On the share of S replaced by Se required for a prescribed effective electron mass of NbCu3S4 (P-43m)

Using VASP 6.6.1 at the PBE level, we search for the share of S replaced by Se at which the effective electron mass of NbCu3S4 (P-43m) equals 1.10 mₑ within 0.01 mₑ. The set of settings at which runs were possible comprises 0, 25, 75 and 100 % and no others.

The first run, at 75 %, gives 1.14 mₑ. This value is too high, and since a single run does not indicate the direction of change, a second run is made at 100 %. It gives 1.10 mₑ. The value thus meets the target of 1.10 mₑ within the stated tolerance, and the search ends here after two runs.